Using VASP 6.6.1 with rev-vdW-DF2, the search determines the pressure at which the density of Ge2Sn3Pb3C4 (P3m1) equals 7.464 g/cm³, within a tolerance of 0.020 g/cm³. The available settings are 0, 1.5, 3 and 4.5 GPa, and runs at any other setting are not possible.

The first run, at 3 GPa, gives 7.771 g/cm³. The value obtained so far is too high. Because pressure raises the density, the search moves to 1.5 GPa, which gives 7.622 g/cm³. From the last two points, a linear estimate places the target at roughly -0.1 GPa. The run at 0 GPa, the closest setting on offer, returns 7.460 g/cm³. The value is close enough to the target, and the workflow ends the search at this point.